Which of 11 single layers has an in-plane Young's modulus of 70.1 N/m, within 1.0 N/m, is determined by calculating the in-plane Young's modulus of one candidate at a time with PBE in GPAW. The mean nearest-neighbour distance of each candidate is known from earlier calculations and is listed below.

| candidate | mean nearest-neighbour distance (Å) |
|---|---|
| PtS2 | 2.4030 |
| BiPTe2Se | 2.8772 |
| WSe2 | 2.5476 |
| Ga2SeS | 2.4367 |
| ScAsTeSe2 | 2.7030 |
| AlGaSe2 | 2.4656 |
| Hf2BrN2F | 2.2967 |
| SnBiSbS4 | 2.7902 |
| InBr | 3.0230 |
| ScBiTeSe2 | 2.8168 |
| ScSbTeSe2 | 2.8187 |

Among single layers, a larger mean nearest-neighbour distance has in earlier results mostly gone with a lower in-plane Young's modulus, and the choice is made accordingly.

The first candidate is AlGaSe2, with a calculated in-plane Young's modulus of 65.7 N/m. The result is too low. The next candidate therefore has a smaller mean nearest-neighbour distance: Ga2SeS, at 2.4367 Å, which gives 70.5 N/m. The result agrees with the target of 70.1 N/m within the tolerance, and this crystal is therefore the one that was sought.